The question is this. Which of 8 crystals of space group R-3m that contain silicon has a mean nearest-neighbour distance of 2.54 Å, within 0.01 Å? The mean nearest-neighbour distance is calculated for one candidate at a time, with WC in GPAW. The mean atomic mass requires no new calculation. The table shows it for every candidate.

```
candidate,mean atomic mass (u)
BaSiF6,34.93
Mg3AlSi8,27.05
Fe6SiPb,71.29
MgSi2,26.82
MgAl3Si8,27.49
AlSi2,27.72
InFe6Si,59.75
Fe6SiSn,60.23
```

Earlier results for crystals of space group R-3m that contain silicon show a pattern. Those with a higher mean atomic mass mostly have a smaller mean nearest-neighbour distance. This guides the choice of candidates.

1. First, Mg3AlSi8 is calculated. Its mean nearest-neighbour distance is 2.51 Å.
2. This is too low. The next candidate should have a lower mean atomic mass. We take MgSi2, with a mean atomic mass of 26.82 u. It gives 2.54 Å.

With this result the target is met. The search ends here.